Here the pressure is varied until the minimum optical phonon frequency of Ta3SeI7 (P6_3mc) comes to 25 cm⁻¹, allowing 1 cm⁻¹ either way. Each run is a PBE+D3(BJ) calculation in the unnamed plane-wave code. Runs can be set up at 0, 2, 4 and 8 GPa, but not at any setting other than these.

Starting at 0 GPa, the calculation gives 19 cm⁻¹. At an end of the range, the first value was too low. There is nothing further out to try, so the search steps inward to 4 GPa, where the value is 29 cm⁻¹. Drawing a straight line through the last two points puts the target near 2.4 GPa. I used 2 GPa, the closest available setting, and got 25 cm⁻¹. That is within tolerance of the target, so the search stops here.